# Locating a target band gap among crystals that contain aluminium

Which of 11 crystals that contain aluminium reaches a band gap of 5.642 eV, within 0.200 eV? Each candidate is calculated in turn with mBJ in VASP 6.6.1. The geometries come from an earlier relaxation with PBE. The mean atomic mass of each candidate is already known and is listed below.

```
candidate,mean atomic mass (u)
AlGa2InSb3As (Cm),90.2
AlBiO4 (P3_121),50.0
Al2GaInS6 (R3),43.1
ScAl2InO6 (R3),31.0
Al5GaN6 (R32),24.1
ScAlGa2O6 (R3),30.7
AlGaPN (R3m),35.4
Al3InSb2P2 (Cm),62.7
Al2O3 (R-3c),20.4
AlSb (zinc blende),74.4
AlGaCu2S4 (I-4),44.0
```

Among crystals that contain aluminium, a higher mean atomic mass has mostly come with a smaller band gap in earlier results, which guides the selection. For ScAl2InO6, the first candidate, the band gap comes out as 5.379 eV. Since the result is too low, ScAlGa2O6 is taken next, with its lower mean atomic mass of 30.7 u. It gives 5.670 eV. This crystal matches the target, and the search ends here.